Finding a wanted mean nearest-neighbour distance among crystals that contain titanium

In this section I look among 16 crystals that contain titanium for one whose mean nearest-neighbour distance is 2.4936 Å, to within 0.0300 Å. Each candidate was calculated in turn with PBEsol, using VASP 6.6.1.

The table below gives the mean atomic mass of every candidate, which was known before the search began.

| candidate | structure | mean atomic mass (u) |
|---|---|---|
| TiNiSiGe | Pm | 51.82 |
| Ti2AlC | R-3m | 33.68 |
| Ti3MoSi4 | Pmmm | 43.99 |
| Zr2TiSiO8 | I-4 | 32.20 |
| Zr2TiWO8 | Pm | 45.18 |
| ZrTiGe2O6 | P4mm | 38.03 |
| TiVW2Se8 | Cmm2 | 91.52 |
| TiTa2Si6 | C222 | 64.25 |
| Ti4CoNiRh2 | P4/mmm | 64.36 |
| Ti4Cu3Ir | P4/mmm | 71.79 |
| Zr2TiTaSi8 | Amm2 | 53.00 |
| TiNb3Al4Ru8 | R-3m | 77.69 |
| TiCoRuSi6 | I4mm | 41.82 |
| ZrTi6PtSi8 | Pm | 49.89 |
| TiSb2 | I4/mcm | 97.13 |
| TiInP2 | P4/mmm | 56.16 |

To choose among the candidates, I rely on a trend seen in earlier results for crystals that contain titanium: where the mean atomic mass is higher, the mean nearest-neighbour distance is mostly larger as well.

The search starts with TiTa2Si6. Its mean nearest-neighbour distance is 2.5542 Å. The result is above the target. Moving to a lower mean atomic mass, I took TiInP2, at 56.16 u, which gives 2.5738 Å. With TiInP2 the value went the wrong way, against the expected tendency. Clearly the mean atomic mass does not settle the matter alone, and the search goes on. As the value is too high, I went on to ZrTi6PtSi8, whose mean atomic mass of 49.89 u is lower. The calculation gives 2.4849 Å. I stop here, since this crystal meets the target of 2.4936 Å.